For MgTe2 (Pa-3), we want to find the share of Mg replaced by Ca at which the band gap comes to 1.709 eV, within 0.030 eV. We answer this with calculations using PBEsol in GPAW. Only the following settings are open to us for calculations: 0, 25, 50, 75 and 100 %. Any answer must come from one of these.

The first run, at 0 %, gives 1.002 eV. A value that is too low at an extreme setting narrows the search a good deal: only the settings on one side are left. Following this, we move on to 25 %. The calculation gives 1.198 eV.

A linear estimate from the last two runs puts the target at about 90 %. The nearest setting we can use is 100 %, which gives 1.692 eV. This is within the tolerance, so we stop. In total the search needed three runs.